**The biaxial strain in the (0001) plane that gives ZnBeS2 (R3m) a chosen volume per atom**

The task is to find a biaxial strain in the (0001) plane for ZnBeS2 (R3m). At that biaxial strain in the (0001) plane, the volume per atom should be 18.01 Å³, within 0.05 Å³. Calculations with PBE+U in Quantum ESPRESSO 7.5 answer this. The settings at which a calculation may be performed are restricted to 0, +1, +2 and +3 %.

At 0 %, the first run yields 17.37 Å³.

So far the result was too low. It is known that stretching a crystal usually gives it more volume. That pointed to +1 % as the next setting. The run gave 17.63 Å³.

A linear estimate from the last two runs points to about +2.5 %. The run at +2 % is the nearest possible. Its value is 17.89 Å³.

The last step went the right way but not far enough. So the next run is further on, at +3 %. It gives 18.16 Å³.

Here the search stops without success. The results for +2 % and +3 % lie on either side of 18.01 Å³. No setting sits between these two. Neither result falls within the tolerance. Of the two, +2 % is closer, giving 17.89 Å³. A linear estimate places the target near +2.4 %.